This search covers 11 crystals of space group P-4m2. The target is a formation energy of -2.622 eV/atom, within 0.100 eV/atom, calculated with MACE-MPA-0+D3(BJ) in MACE 0.3.16 for one candidate at a time. The mean nearest-neighbour distance of every candidate is known from previous calculations and is tabulated as follows.

```
candidate	mean nearest-neighbour distance (Å)
Hf3TiS8	2.483
Zr2Hf4SiGeO16	1.874
ZrHfO4	2.074
InAgS2	2.503
KTiCuN2	2.165
In2AsP	2.589
Zr3TiO8	2.042
Al2AsP	2.388
ScAlN2	1.964
GaIn3As2P2	2.534
Zr3HfS8	2.536
```

Previous calculations on crystals of space group P-4m2 show a tendency for the formation energy to be higher when the mean nearest-neighbour distance is larger, and this informs the selection. The calculation for Al2AsP, the first candidate, gives a formation energy of -0.500 eV/atom. The value lies above the target. The next candidate has a smaller mean nearest-neighbour distance: ScAlN2, at 1.964 Å, which gives -1.532 eV/atom. This is too high, so a crystal with a smaller mean nearest-neighbour distance is taken next: Zr2Hf4SiGeO16, whose mean nearest-neighbour distance is 1.874 Å. It gives -3.198 eV/atom. The search ends here without a match. On the results so far and the rule guiding the search, the sought crystal should have a mean nearest-neighbour distance between 1.874 Å and 1.964 Å, but none of the untried candidates falls in that range. The nearest result was that of Zr2Hf4SiGeO16, at -3.198 eV/atom.